Which of these 11 crystals that contain aluminium has a minimum direct gap of 5.3 eV, within 0.2 eV? I answered this with HSEsol calculations in the unnamed code, one candidate after another. The geometries come from an earlier relaxation with PBEsol.

I already have the mean atomic mass for all candidates, as follows.

| candidate | structure | mean atomic mass (u) |
|---|---|---|
| AlGa2In3Sb6 | C2 | 103 |
| NbAlO4 | Pnc2 | 31 |
| AlIn4As3P2 | I-4m2 | 77 |
| LiAlO2 | R-3m | 16 |
| LuAlO3 | R-3c | 50 |
| Al2InSb2As | Cm | 81 |
| ScAl2BiO6 | R3 | 40 |
| Sc4AlN5 | C2/m | 28 |
| AlGaO3 | C2/m | 29 |
| Al3InSb3As | R3m | 79 |
| ScAlGa4In2Se12 | P1 | 76 |

In earlier results for crystals that contain aluminium, the mean atomic mass and the minimum direct gap mostly move in opposite directions, with a higher mean atomic mass usually meaning a smaller minimum direct gap. This guides my choice.

Starting with NbAlO4, I obtain a minimum direct gap of 4.9 eV. The value falls short, so the next candidate is AlGaO3, with the lower mean atomic mass of 29 u. I get 5.4 eV. So this is the one, found after two runs.